The question is at which share of Si replaced by Sn the band gap of Si3Ge3N8 (Pm) comes to 1.2 eV, within 0.1 eV. It was answered by calculations with PBEsol+D3 using SIESTA. Results can be obtained at 0, 33.3, 66.7 and 100 %, and at no other settings.

Initially, a value of 3.2 eV was obtained at 0 %. With the first run placed at the end of the range and its value found to be too high, the settings on one side were excluded. The calculation at 33.3 % followed and gave 2.0 eV. A linear estimate from the last two runs places the target near 55 %. The run was made at 66.7 %, the closest setting available, and gave 1.2 eV. As this falls within the tolerance, no further settings were examined.

All runs are summarized below in chronological order.

```
share replaced (%)  band gap (eV)
0                             3.2
33.3                          2.0
66.7                          1.2
```